# Finding the pressure that gives Ca2ZnN2 (I4/mmm) a chosen mean nearest-neighbour distance

For Ca2ZnN2 (I4/mmm), the question is at which pressure the mean nearest-neighbour distance reaches 2.02 Å, within 0.01 Å. Calculations with PBE in SIESTA answer it one run at a time. It helps to keep in mind that the calculations cover just 0, 4, 8 and 16 GPa, and nothing beyond these settings.

The search opens at 0 GPa, with a result of 2.08 Å. With the current result too high, physics offers a clear hint: pressure usually brings the atoms closer together. Following that hint, the search moves to 4 GPa, which gives 2.06 Å.

That was a move in the right direction, though it fell short. Going further, to 8 GPa, gives 2.05 Å. Drawing a straight line through the two most recent results points to about 20.0 GPa. We take the closest setting, 16 GPa, and get 2.02 Å. That result lies within the tolerance, and the search ends here, after four runs.